Among 8 crystals that contain strontium, a crystal with an elastic constant C12 of 39.8 GPa ± 2.0 GPa is sought. Candidates are calculated one by one with SevenNet-l3i5+D3(BJ) in SevenNet. Table: formation energy of the candidates, from earlier calculations.

```
candidate       structure  formation energy (eV/atom)
SrS             rock salt                       −2.31
Sr2HfTiO6            P4mm                       −3.34
SrO             rock salt                       −2.87
Sr2ScNbO6          P4/mmm                       −3.10
Ba2SrNb2O8           R-3m                       −2.86
Sr3TaGa3Si2O14       P321                       −2.74
Sr3TaAl3Si2O14       P321                       −3.13
Sr3Nb2O8             R-3m                       −2.88
```

For crystals that contain strontium, earlier results indicate that the elastic constant C12 is mostly lower when the formation energy is higher. This is used to select candidates.

First, Sr3TaAl3Si2O14 is calculated, giving 63.9 GPa. Too high. Moving to a higher formation energy, Ba2SrNb2O8 (−2.86 eV/atom) is calculated next and gives 40.6 GPa. This is within the tolerance of the target, so this crystal is the one sought.